Setting the lattice parameter a of Sb2O5 (Cmcm) by adjustment of the share of Sb replaced by Nb

To find the share of Sb replaced by Nb that brings the lattice parameter a of Sb2O5 (Cmcm) to 3.9067 Å within 0.0080 Å, a series of PBEsol calculations was run in VASP 6.6.1. Calculations are, however, available only at 0, 25, 50, 75 and 100 %, so the answer must be drawn from these settings alone.

The first run, at 0 %, gives 3.9611 Å. 50 % is taken next, because the first run, made at the outermost setting, returned a value that was too high and so left only one direction open. The value at 50 % is 3.8529 Å.

A straight line through the last two runs reaches the target at about 25 %. The nearest available setting is 25 %, which gives 3.9055 Å. With 3.9055 Å at 25 %, the target of 3.9067 Å is met, after three runs.

The table that follows sets out all of these runs in the sequence in which they were performed.

| share replaced (%) | a (Å) |
|---|---|
| 0 | 3.9611 |
| 50 | 3.8529 |
| 25 | 3.9055 |